The goal is the biaxial strain in the (010) plane that brings the density of NiPdSi2 (Pmn2_1) to 6.662 g/cm³, within 0.010 g/cm³. We calculate with PBE in CP2K. A run is possible at -1, 0, +1 and +2 %, and at no setting in between or beyond.

The search begins at +1 %, which gives 6.585 g/cm³.

So far the result is too low. Because stretching a crystal usually lowers its density, the next run uses −1 % and obtains 6.737 g/cm³.

A straight line through the last two runs reaches the target at about 0.0 %. The nearest available setting is 0 %, which gives 6.663 g/cm³.

The target, 6.662 g/cm³, is reached within the tolerance, and the search stops.

This table collects the runs described so far and keeps their order of execution.

| strain (%) | density (g/cm³) |
|---|---|
| 1 | 6.585 |
| −1 | 6.737 |
| 0 | 6.663 |